Finding the right thickness of a film with (110) faces for a target density of states near the Fermi level of YAl (CsCl type)

The question here: at what thickness of a film with (110) faces does the density of states near the Fermi level of YAl (CsCl type) reach 0.946 states/eV per atom, within 0.030 states/eV per atom? We answer it with r2SCAN calculations in VASP 6.6.1. The geometries come from an earlier relaxation with PBEsol. Only the settings 7.6, 10.1, 12.6 and 15.1 Å can actually be computed here.

A first run at 15.1 Å comes out at 0.433 states/eV per atom. We started at the edge of the range and landed too low. From here the search can only go one way, so we try 10.1 Å. This gives 0.533 states/eV per atom. That step went the right way but not far enough, so we go further, to 7.6 Å. It gives 0.933 states/eV per atom. This lands close enough to 0.946 states/eV per atom, and we stop.